# Locating a specified volume per atom among crystals that contain cadmium

One candidate at a time, PET-OMat-S calculations in UPET 0.3.1 give the volume per atom of 12 crystals that contain cadmium, until one reaches 17.73 Å³ within 0.60 Å³.

The known mean atomic mass of the candidates is as follows.

| candidate | mean atomic mass (u) |
|---|---|
| Cd2Pb2Se3S (Pm) | 113.52 |
| GaInCdO4 (R3m) | 51.56 |
| YCd3Si2 (P6/mmm) | 80.38 |
| ZnCdSeS (Pm) | 72.21 |
| ZnCdSn3Se5 (Cm) | 92.88 |
| Zn3Cd3Te2Se2S2 (Pc) | 84.22 |
| Cd2SnO4 (Imma) | 58.22 |
| Na2CdPb (F-43m) | 91.40 |
| ZrCd (P4/nmm) | 101.82 |
| ZnCdC2O6 (R-3) | 29.78 |
| MgZnCd2Te2S2 (P1) | 79.23 |
| Al7Cd (P4/mmm) | 37.66 |

In crystals that contain cadmium, the volume per atom is mostly larger when the mean atomic mass is higher, as earlier results show. The search uses this trend to pick candidates.

The search starts with ZrCd, which gives 22.22 Å³. To lower the result, the search moves to a lower mean atomic mass, choosing Zn3Cd3Te2Se2S2 (84.22 u). Its result is 27.22 Å³. For Zn3Cd3Te2Se2S2, the result moved the wrong way. The mean atomic mass is therefore not the only factor, and the search continues. Since the value is above the target, a crystal with a lower mean atomic mass is chosen next. This is Al7Cd, at 37.66 u, and it gives 17.40 Å³. The result is close enough to the target, and the search stops at this crystal.